**AlN (zinc blende): finding the biaxial strain in the (111) plane that gives a wanted minimum direct gap**

We looked for the biaxial strain in the (111) plane at which the minimum direct gap of AlN (zinc blende) comes to 3.7 eV, allowing a tolerance of 0.1 eV. Each run used vdW-DF-C09 in SIESTA. Bear in mind that we can only look at -2, -1, 0, +1 and +2 %, since those are the settings for which runs can be done here.

Starting from 0 %, the first result is 4.2 eV. The result lies above the target. To learn which way to move, a second run was made at +1 %, and it gives 4.0 eV. A straight-line estimate through the last two runs lands at about +2.5 %. Since +2 % is the nearest available setting, that was run next, giving 3.7 eV. This is within the tolerance of the target, so the search stops here after three runs.